Matching a wanted volume per atom among crystals that contain tin

This section looks for one among 8 crystals that contain tin with a volume per atom of 30.444 Å³, within 0.500 Å³. Candidates are calculated one at a time with SevenNet-0 in SevenNet.

The table lists each candidate with its mean atomic mass, which is already known.

<table>
<tr><th>candidate</th><th>mean atomic mass (u)</th></tr>
<tr><td>SiGeSnPb (P-4m2)</td><td>106.66</td></tr>
<tr><td>Si2GeSn (P3m1)</td><td>61.88</td></tr>
<tr><td>MgCu4Sn (F-43m)</td><td>66.20</td></tr>
<tr><td>SrZnSn2O6 (P4/mmm)</td><td>48.64</td></tr>
<tr><td>Ba3Ru2SnO9 (P-3m1)</td><td>58.46</td></tr>
<tr><td>Si2SnO6 (C222)</td><td>30.10</td></tr>
<tr><td>Sc2Sn2O7 (C2/m)</td><td>39.94</td></tr>
<tr><td>Ge2SnSe3 (Cm)</td><td>83.48</td></tr>
</table>

Among crystals that contain tin, the mean atomic mass and the volume per atom mostly rise together. So a higher mean atomic mass points to a larger volume per atom. This guides the next choice.

First, MgCu4Sn is calculated. The result is 14.720 Å³.

The result is too low. The next candidate is SiGeSnPb, with a higher mean atomic mass of 106.66 u. It gives 30.652 Å³.

That matches the target. No further crystal needs to be checked.